Calculations with PBEsol in SIESTA 5.4.2 were run to find the strain along [1-100] under uniaxial stress that brings the volume per atom of Sc4CdPb (P-6m2) to 22.615 Å³, within 0.010 Å³. Calculations can only be run at 0, +1, +2 and +3 %.

The first run, at 0 %, gives 22.444 Å³.

It is known that stretching a crystal usually gives it more volume. As the current value is too low, the next setting is +2 %, and it gives 22.609 Å³. With this, the search is complete after two runs.